We want the pressure at which the band gap of ZnCdW2O8 (P2) comes to 2.83 eV, give or take 0.01 eV, and we are finding it with PBEsol in VASP 6.6.1. We can carry out the calculations at 0, 5, 10 and 20 GPa, and at no other settings.

At 0 GPa, the starting point, the result is 2.88 eV.

A value that is too high from the very end of the range narrows things down to one side. Our next run therefore used 5 GPa, and it returned 2.86 eV.

A linear estimate from the last two runs points to about 12.5 GPa. The nearest available setting is 10 GPa, and it gives 2.83 eV.

The target is reached at 10 GPa, with a result of 2.83 eV. In all, the search needed three runs.